The question is at which shear strain between [001] and [010] the mean nearest-neighbour distance of Ge3SnSe4 (Cm) comes to 2.6633 Å, within 0.0020 Å. It was answered by calculations with PBEsol using GPAW. Results can be obtained at 0, +2.25, +4.5 and +6.75 %, and at no other settings.

The first run, at 0 %, gave 2.6980 Å.

With the first run placed at the end of the range and its value found to be too high, the settings on one side were excluded. The calculation at +2.25 % followed and gave 2.6804 Å.

According to a straight line through the two latest results, the target lies at about +4.4 %. At +4.5 %, the nearest possible setting, 2.6752 Å was obtained.

Continuing in the same direction, a run was made at +6.75 %, which yielded 2.6642 Å.

The target of 2.6633 Å was thus met within the tolerance, and no further runs were made.

All runs are summarized below in chronological order.

\begin{tabular}{lr}
\hline
strain (\%) & mean nearest-neighbour distance (Å) \\
\hline
0 & 2.6980 \\
2.25 & 2.6804 \\
4.5 & 2.6752 \\
6.75 & 2.6642 \\
\hline
\end{tabular}